At which biaxial strain in the (10-10) plane does Hg2TeSe (R3m) reach a volume per atom of 32.6 Å³, within 0.1 Å³? I worked this out with MACE-MPA-0+D3(BJ) calculations in MACE. The setup allows runs at 0, +1, +2 and +3 %, but not at any other setting.

The first run, at +2 %, gave 33.1 Å³. With the current value too high, and given that stretching a crystal usually gives it more volume, the sensible next step was 0 %. It produced 32.6 Å³. Since that falls inside the tolerance, no further runs were needed. In total it took two runs.